# Selection of a crystal from crystals of space group F-43m by its density of states near the Fermi level

For 9 crystals of space group F-43m, the aim is to find one with a density of states near the Fermi level of 0.30 states/eV per atom (tolerance 0.01 states/eV per atom). The density of states near the Fermi level was obtained one candidate at a time, using LDA in GPAW. For each candidate, mean nearest-neighbour distance is already known from earlier calculations and is listed here:

```
candidate  mean nearest-neighbour distance (Å)
Li2PdSb                                  2.697
Li2GaPt                                  2.573
Li2AlRh                                  2.550
Li2GaIr                                  2.544
MnCoRhGe                                 2.512
ZrZnNi4                                  2.461
Li2InAu                                  2.753
Li2InRh                                  2.666
Li2GaRh                                  2.540
```

The choice was guided by a trend seen in earlier results for crystals of space group F-43m: a larger mean nearest-neighbour distance mostly comes with a lower density of states near the Fermi level. For ZrZnNi4, taken as the first candidate, 0.58 states/eV per atom is obtained. This is too high, so a crystal with a larger mean nearest-neighbour distance is taken next: Li2InAu, with a mean nearest-neighbour distance of 2.753 Å. It gives 0.30 states/eV per atom. The search therefore stops here, since this is the crystal that was sought.